Task: among 13 crystals that contain germanium, identify one whose band gap is 8.47 eV to within 0.30 eV. The band gap is obtained with G0W0@HSE06 calculations in VASP, one crystal at a time. All structures were first relaxed using HSE06. Known values of mean atomic mass for the candidates:

| candidate | mean atomic mass (u) |
|---|---|
| GeSnO4 (I-4) | 42.56 |
| GeS2 (P4_12_12) | 45.58 |
| Ge4Te3Se (Cm) | 94.04 |
| SiGeO4 (F-43m) | 27.45 |
| GeCO4 (I-4) | 24.77 |
| SiGeO4 (I-4) | 27.45 |
| Zr2TiGeO8 (Cmm2) | 35.91 |
| ZnGeAs2 (I-42d) | 71.96 |
| La2MgGeO6 (R-3) | 47.07 |
| ZrGe2SnO6 (P4/mmm) | 45.12 |
| Cd2Ag4GeSnS8 (Pm) | 69.01 |
| GeO2 (P4_12_12) | 34.88 |
| GeSe2 (I-42d) | 76.86 |

In earlier results for crystals that contain germanium, the mean atomic mass and band gap mostly move in opposite directions, a higher mean atomic mass going with a smaller band gap. This shapes the choice.

1. We begin with La2MgGeO6, which gives 6.74 eV.
2. Too low. We therefore take GeO2, whose mean atomic mass is lower (34.88 u), and obtain 7.20 eV.
3. Since the value falls short of the target, we choose a lower mean atomic mass: GeCO4 (24.77 u), which gives 8.58 eV.

This crystal therefore meets the requirement, which ends the search.